Search of films that contain magnesium for a set value of ionisation energy

An ionisation energy of 7.470 eV, to within 0.200 eV, is sought among 14 films that contain magnesium. Each candidate in turn is calculated with HSE06@PBE in GPAW 26.7.0. The geometries were taken from an earlier relaxation with PBE. For each candidate, the band gap is already known from previous calculations and is tabulated below.

| candidate | crystal structure | film | band gap (eV) |
|---|---|---|---|
| CaMgGe(110) | half-Heusler | 9.6 Å | 1.051 |
| CaMg2Sb2(0001) | P-3m1 | 22.7 Å | 1.771 |
| MgS(10-10) | P6_3mc | 7.0 Å | 3.776 |
| MgCdSeS(11-20) | R3m | 4.2 Å | 3.495 |
| MgZnS2(001) | – | 10 Å, Zn at the surface | 1.204 |
| MgSn2O3(010) | P2_1/m | 6.0 Å | 2.401 |
| MgZn2CdO4(010) | Cm | 6.8 Å | 2.963 |
| MgHgS2(11-20) | R3m | 4.1 Å | 3.507 |
| Mg2As2O7(110) | C2/m | 5.2 Å | 5.011 |
| Mg3Se2S(11-20) | P3m1 | 6.2 Å | 3.600 |
| MgF2(001) | rutile | 7.7 Å | 8.086 |
| Mg6Te2SeS3(10-10) | P31m | 12.8 Å | 3.333 |
| MgC2(001) | I4/mmm | 5.6 Å | 4.563 |
| Mg2Ge(111) | antifluorite | 11.1 Å | 0.960 |

The choice is guided by earlier results for films that contain magnesium: within that group, those with a larger band gap mostly show a higher ionisation energy.

For CaMg2Sb2(0001), the first candidate, the ionisation energy comes out at 4.237 eV.

Since the result falls short of the target, Mg2As2O7(110) is chosen next for its larger band gap of 5.011 eV. Its value is 9.059 eV.

A straight line through the last two results puts the target at a band gap of about 3.943 eV. Of the candidates left, MgS(10-10) comes closest (3.776 eV), and it gives 7.369 eV.

Being within the tolerance, this crystal satisfies the search, and no further candidates are examined.